This problem asks for the strain along [001] under uniaxial stress that brings the minimum direct gap of LaYAl2O6 (I-42m) to 3.690 eV, within 0.008 eV. Each run is an RPBE calculation in SIESTA 5.4.2. Before these calculations, the structures were relaxed with PBEsol. Runs are possible at -1, -0.5, 0, +0.5 and +1 %, and at no intermediate or other setting.

The initial calculation at 0 % yields 3.770 eV. As the value exceeds the target and one point gives no direction, a second calculation is carried out at -0.5 %. It yields 3.811 eV. Drawing a straight line through the last two points puts the target near +0.98 %. The next run is therefore made at +1 %, the nearest available setting, and gives 3.685 eV. The result agrees with the target of 3.690 eV within the tolerance, so the search is complete after three runs.

The table below summarises every run described so far, arranged in the order of execution.

<table>
<tr><th>strain (%)</th><th>minimum direct gap (eV)</th></tr>
<tr><td>0</td><td>3.770</td></tr>
<tr><td>-0.5</td><td>3.811</td></tr>
<tr><td>1</td><td>3.685</td></tr>
</table>